Which share of Al replaced by Sc gives AlN (zinc blende) the wanted lattice parameter a

At what share of Al replaced by Sc does the lattice parameter a of AlN (zinc blende) reach 4.524 Å, within 0.020 Å? Calculations with optB86b-vdW in VASP 6.6.1 answer this. The choice of setting is limited to 0, 25, 50, 75 and 100 %.

First run: 4.389 Å at 0 %.

An extreme setting was tried first. The value it gave was too low. Only one direction is left open. With 50 %, the value is 4.634 Å.

By a straight line through the last two results, the target lies at about 28 %. 25 % is the nearest setting that can be used. It gives 4.514 Å.

This is within the tolerance of the target. The search ends.